Minimum direct gap of SrSiO3 (cubic perovskite) as a function of pressure

The aim here is to find the pressure at which SrSiO3 (cubic perovskite) has a minimum direct gap of 4.216 eV, within 0.040 eV. The minimum direct gap was calculated with PBEsol+D3 in SIESTA 5.4.2. The setting can take only the values 0, 5, 10 and 15 GPa, and no other values were available for the calculations.

The search begins at 0 GPa, with a result of 3.591 eV.

Because the first run was made at an extreme setting and its value came out too low, the search can move in one direction only. With 10 GPa, the result is 4.198 eV. That result lies within the tolerance, so the search stops after two runs.